This entry identifies which of 9 crystals that contain oxygen has a density of 7.50 g/cm³, within 0.20 g/cm³. It calculates the density for one candidate at a time with RPBE+D3 in VASP. The table below gives the known mean atomic mass for all candidates.

| candidate | structure | mean atomic mass (u) |
|---|---|---|
| BaTiO3 | P4mm | 47 |
| TiO2 | C2/m | 27 |
| Eu2O3 | P-3m1 | 70 |
| BiClO | P4/nmm | 87 |
| WO3 | P4/nmm | 58 |
| HfO2 | P4_2/mnm | 70 |
| HfO2 | Pca2_1 | 70 |
| CdO | rock salt | 64 |
| BPO4 | I-4 | 18 |

For crystals that contain oxygen, earlier results link a higher mean atomic mass to a higher density in most cases. The choice of the next candidate follows this trend. Starting with HfO2 (P4_2/mnm), the search obtains 9.18 g/cm³. Since the value lies above the target, the search picks WO3, whose mean atomic mass of 58 u is lower. It gives 6.68 g/cm³. By a linear estimate, the target corresponds to a mean atomic mass of about 62 u. Of the candidates left, CdO with 64 u comes closest and returns 7.59 g/cm³. CdO gives 7.59 g/cm³ and thus meets the target. This ends the search after three runs.